# Candidates among crystals of space group P3m1 that contain palladium for a wanted electron–phonon coupling constant

The question was which of these 9 crystals of space group P3m1 that contain palladium has an electron–phonon coupling constant of 0.324, give or take 0.008. I ran the candidates one by one with PBEsol in the unnamed plane-wave code.

Earlier calculations give the Fermi velocity for each candidate:

| candidate | mean Fermi velocity (×10⁵ m/s) |
|---|---|
| AuPdSnSb | 8.65 |
| CuPdSnSb | 9.12 |
| InAuPd2 | 5.32 |
| AgPdSnSb | 8.54 |
| CuAuPd2 | 4.21 |
| InCuPd2 | 5.50 |
| NiAuPdSn | 4.70 |
| PdTeSe | 5.90 |
| InAuPdSb | 8.46 |

The choice follows a trend seen for crystals of space group P3m1 that contain palladium: where the Fermi velocity is higher, the electron–phonon coupling constant is mostly larger too.

AgPdSnSb came first, with a result of 0.483. The value was too high, so the next candidate needed a lower Fermi velocity. PdTeSe has 5.90 ×10⁵ m/s. Its result was 0.484. That didn't follow the rule. The result for PdTeSe moved away from the target, so more than Fermi velocity matters here. I kept going. Since the value exceeds the target, a candidate with a lower Fermi velocity is chosen, namely CuAuPd2 (4.21 ×10⁵ m/s). The calculation yields 0.172. A straight line through the two latest results hits the target at a Fermi velocity of about 5.03 ×10⁵ m/s. The best match left is InAuPd2, at 5.32 ×10⁵ m/s, and it gave 0.321. This one fits, so I stopped here.